This entry follows a search through 10 films that contain sulfur for an electron affinity of 4.411 eV, within 0.060 eV. Each candidate is calculated in turn with HSE06@PBE, using GPAW. Before these calculations, all structures had been relaxed with PBE. Here is the band gap for each candidate, taken from earlier calculations.

| candidate | crystal structure | film | band gap (eV) |
|---|---|---|---|
| SnPb2SeS2(11-20) | P3m1 | 6.4 Å | 0.9 |
| CdS(110) | zinc blende | 12.6 Å | 2.3 |
| MgCdS2(001) | – | 10 Å, Cd at the surface | 1.2 |
| LaBiS3(11-20) | P3m1 | 4.6 Å | 2.3 |
| Na4SnS4(001) | P-42_1c | 14.0 Å | 3.0 |
| Rb2S3(100) | Cmc2_1 | 3.8 Å | 2.5 |
| ZnCd2SeS2(11-20) | P3m1 | 6.2 Å | 2.7 |
| MgZnSeS(11-20) | P3m1 | 4.1 Å | 4.0 |
| Cs2SeC2SN2(100) | – | 8 Å, Se at the surface | 4.7 |
| BaAg2SnS4(001) | I222 | 8.3 Å | 2.3 |

Since earlier results for films that contain sulfur show a larger band gap mostly going with a smaller electron affinity, the search follows that pattern when choosing candidates.

The first candidate is MgZnSeS(11-20), with an electron affinity of 3.007 eV. That is too low, so next comes a crystal with a smaller band gap: CdS(110), at 2.3 eV. It gives 4.373 eV. So this is the crystal we were looking for.